**Searching crystals of space group Cm that contain phosphorus for a target band gap**

Target: a band gap of 0.4 eV ± 0.1 eV, among 10 crystals of space group Cm that contain phosphorus. Each band gap is calculated individually with PBEsol in the unnamed code. The candidates and their known mean atomic masses are listed here.

```json
[
  {"candidate": "AlGa2In3P6", "mean atomic mass (u)": 58},
  {"candidate": "In6As5P", "mean atomic mass (u)": 91},
  {"candidate": "Al3InAsP3", "mean atomic mass (u)": 45},
  {"candidate": "Ga6As5P", "mean atomic mass (u)": 69},
  {"candidate": "Ga2In2SbP3", "mean atomic mass (u)": 73},
  {"candidate": "ScAlInBP4", "mean atomic mass (u)": 40},
  {"candidate": "GaInAsP", "mean atomic mass (u)": 73},
  {"candidate": "Ga2In2BiP3", "mean atomic mass (u)": 84},
  {"candidate": "In5BP6", "mean atomic mass (u)": 64},
  {"candidate": "Al6As5P", "mean atomic mass (u)": 47}
]
```

Previous results for crystals of space group Cm that contain phosphorus show mean atomic mass and band gap moving in opposite directions in most cases, with a higher mean atomic mass usually paired with a smaller band gap. This guides the selection. For Al3InAsP3, the first candidate, the calculated band gap is 1.4 eV. Above the target, so the search turns to a higher mean atomic mass. GaInAsP, at 73 u, yields 0.4 eV. With this result, the sought crystal is found and the search is complete.